Determination of the biaxial strain in the (001) plane at which Nb (bcc) attains a target density

For Nb (bcc), the biaxial strain in the (001) plane giving a density of 8.41 g/cm³, with a tolerance of 0.01 g/cm³, was searched for. The calculations were carried out at the SevenNet-l3i5 level using SevenNet. For this search, computations are limited to the settings -1, 0, +1 and +2 %.

The first run, at 0 %, gave 8.43 g/cm³. So far the result is too high. It is known that stretching a crystal usually lowers its density. Accordingly, +1 % is chosen as the next setting, and 8.37 g/cm³ is obtained. Between 0 % and +1 %, which are neighbours among the available settings, the target of 8.41 g/cm³ is passed, but neither of their results falls within the tolerance. The result closest to the target is that of 0 %, with 8.43 g/cm³. By a straight line between the two results, the target would be reached at about +0.3 %.